Using UPET at the PET-MAD-S 1.6 level, we search for the biaxial strain in the (111) plane at which the volume per atom of K2NaAlF6 (Fm-3m) equals 13.340 Å³ within 0.030 Å³. In the present work, only the settings -2, -1, 0, +1 and +2 % were accessible to calculation.

The first run, at 0 %, gives 13.191 Å³. The current value is too low. As stretching a crystal usually gives it more volume, the appropriate next setting is +1 %, for which the calculation returned 13.350 Å³. With this result inside the tolerance, the search is complete after two runs in total. From the interpolated results, exactly 13.340 Å³ corresponds to a setting of about +0.94 %.